At what pressure is the lattice parameter a of NiPtSiGe (Pm) equal to 5.39 Å, within 0.01 Å? We settle this with PBEsol calculations in VASP. Keep in mind that the runs are limited to 0, 2.5, 5 and 7.5 GPa.

At 0 GPa, the first result is 5.45 Å.

So far the result is too high. We know that pressure usually shortens the lattice parameters. That points us to 5 GPa, and this run gives 5.41 Å.

Going by a straight line through the two latest runs, the target sits at about 7.5 GPa. We run at 7.5 GPa and obtain 5.39 Å.

This lands close enough to 5.39 Å, and we stop.